This search looks for the biaxial strain in the (001) plane that brings the maximum zone-centre phonon frequency without LO shift of Zn2Si (antifluorite) to 243.8 cm⁻¹ within 1.0 cm⁻¹. All runs use HSE12s in the unnamed plane-wave code. Only the settings -2, -1, 0, +1 and +2 % were available for the runs.

With the setting at 0 %, the first result is 230.2 cm⁻¹. A second run at -1 % is needed, because the value is too low and one point alone does not show the direction. It gives 236.9 cm⁻¹. A straight line through the last two runs reaches the target at about -2.0 %. The nearest available setting is -2 %, which gives 244.1 cm⁻¹. Here the target of 243.8 cm⁻¹ is met within the tolerance, after three runs in total.